Target: lattice parameter c of TaGaO4 (P2/c) equal to 4.9626 Å, within 0.0010 Å. The share of Ta replaced by Nb needed is found from PBEsol calculations in VASP 6.6.1. No settings other than 0, 25, 50, 75 and 100 % can be run.

A first run at 25 % gives 4.9679 Å.

Above target. To learn the direction, 75 % is tried next: 4.9562 Å.

The linear estimate is about 48 %. Nearest setting: 50 %. Result: 4.9622 Å.

This meets the target of 4.9626 Å within the tolerance. No further runs were made.